# Pressure and the lattice parameter c of TiTaNb5N7 (I4mm)

The task is to find the pressure that brings the lattice parameter c of TiTaNb5N7 (I4mm) to 31.052 Å. A deviation of up to 0.020 Å is accepted. We use PET-MAD-S 1.6 in UPET 0.3.1. The calculations can be done at 0, 2, 4 and 8 GPa only.

The first run, at 0 GPa, gives 31.379 Å.

A value that is too high calls for a change of setting. Since pressure usually shortens the lattice parameters, the change went toward 4 GPa. This gave 31.213 Å.

The last two runs suggest, on a straight line, about 7.9 GPa. So the next run is at 8 GPa, the nearest setting. It gives 31.054 Å.

The value falls within the tolerance. The search took three runs in all.